Screening crystals that contain tin for effective electron mass

Among 9 crystals that contain tin, which has an effective electron mass of 0.19 mₑ, within 0.01 mₑ? We calculate the effective electron mass for one candidate after another with PBE in CP2K.

The band gap of each candidate is known from earlier calculations and is listed below.

| candidate | structure | band gap (eV) |
|---|---|---|
| Hf2SiSnO8 | I-4m2 | 3.405 |
| HfSi3GeSnN8 | Pm | 2.024 |
| GeSn2N4 | P2_1/m | 0.307 |
| Sn2TeS | Pm | 0.423 |
| ZrSnO3 | cubic perovskite | 1.744 |
| Ca2SnPbO6 | I4/m | 0.605 |
| ZrSi2SnO8 | I-4m2 | 2.192 |
| ZnHgSn2O6 | R3 | 0.477 |
| HfSn3S8 | R-3m | 0.599 |

Earlier results for crystals that contain tin show that those with a larger band gap mostly have a larger effective electron mass. This guides the choice of the next candidate.

We begin with GeSn2N4 and obtain 0.11 mₑ. This is too low, so a crystal with a larger band gap is tried next: Ca2SnPbO6, whose band gap is 0.605 eV. It gives 0.19 mₑ. This is the required crystal. The search took two runs.